Problem: find the pressure for which the lattice parameter c of InGeBi3Te7 (P3m1) equals 23.295 Å within a tolerance of 0.040 Å. Calculations use rVV10 in the unnamed plane-wave code. Consider only 0, 1, 2 and 3 GPa, since runs at any other setting are not possible here.

At 0 GPa, the calculation yields 24.019 Å. With the value too high, the next setting is chosen on the side indicated by the fact that pressure usually shortens the lattice parameters. This is 2 GPa, and the result is 23.487 Å.

A straight line through the last two runs reaches the target at about 2.7 GPa. The nearest available setting is 3 GPa, which gives 23.300 Å. The result is within the tolerance of the target value, so no further run is needed. The search took three runs.